At which pressure does the density of MgVAsO6 (Cm) come to 4.174 g/cm³, to within 0.030 g/cm³? This is answered here by r2SCAN calculations using VASP. Calculations are available only at the settings 0, 1.5, 3 and 4.5 GPa.

Starting at 0 GPa, the calculation yields 3.729 g/cm³. So far the value is too low. It is known that pressure raises the density, and the search is therefore moved to 3 GPa, where 4.273 g/cm³ results.

The results at 0 GPa and 3 GPa bracket the target. The next run, at 1.5 GPa, yields 4.191 g/cm³. Agreement with the target within the tolerance is reached, and the search is closed, three runs having been made. Interpolation between the calculated points places exactly 4.174 g/cm³ at roughly 1.44 GPa.